### Searching among crystals that contain phosphorus for a prescribed band gap

This search targets a band gap of 0.65 eV, within 0.10 eV, among 14 crystals that contain phosphorus. Each candidate is calculated separately with HSEsol in the unnamed code. The structures used here were obtained from an earlier relaxation with PBE.

Known values of mean atomic mass for the candidates are as follows.

| candidate | mean atomic mass (u) |
|---|---|
| Al3As2P (Cmc2_1) | 44 |
| GaIn2P3 (Cm) | 65 |
| Al2AsP (Cm) | 40 |
| Al2AsP (R3m) | 40 |
| Al3AsP2 (Cmc2_1) | 36 |
| Ga2PN (P-4m2) | 46 |
| SrHgPBr (Pmm2) | 100 |
| B2PN (P3m1) | 17 |
| In4As3P (Cmm2) | 89 |
| AlGa2In3As3P3 (P31c) | 69 |
| Cu4Sn4AsP3 (P-43m) | 75 |
| Zn2Ge2As3P (C2) | 66 |
| In2PN (P3m1) | 69 |
| Ga4PN3 (P-43m) | 44 |

Among crystals that contain phosphorus, previous calculations indicate that those with a higher mean atomic mass tend to have a smaller band gap. The search uses this trend.

1. For In4As3P, the first candidate, the band gap comes out as 0.27 eV.
2. The result falls short of the target. We turn to Cu4Sn4AsP3, whose mean atomic mass is lower at 75 u, and obtain 0.00 eV.
3. Against expectation, the value for Cu4Sn4AsP3 moved away from the target, showing that mean atomic mass is not all that counts. To raise the result, the search moves to a lower mean atomic mass with GaIn2P3 (65 u), which gives 1.36 eV.
4. This is too high, so a crystal with a higher mean atomic mass follows: AlGa2In3As3P3, with 69 u. It gives 0.69 eV.

No further candidates need to be examined, since this crystal meets the tolerance.